For GaIn3P4 (P-43m) we ask which biaxial strain in the (111) plane gives a band gap of 0.435 eV within 0.020 eV. The answer comes from a series of PBE calculations carried out in VASP 6.6.1. The available settings are -2.4, -1.2, 0, +1.2 and +2.4 %, and no others can be used for a run.

We start at -1.2 % and obtain 0.676 eV. The value is above the target, but one run does not show the direction. So we try -2.4 %, which gives 0.703 eV. That step took us the wrong way. At +1.2 %, on the opposite side, the result is 0.448 eV. This matches the target of 0.435 eV within the tolerance, so the search stops after three runs.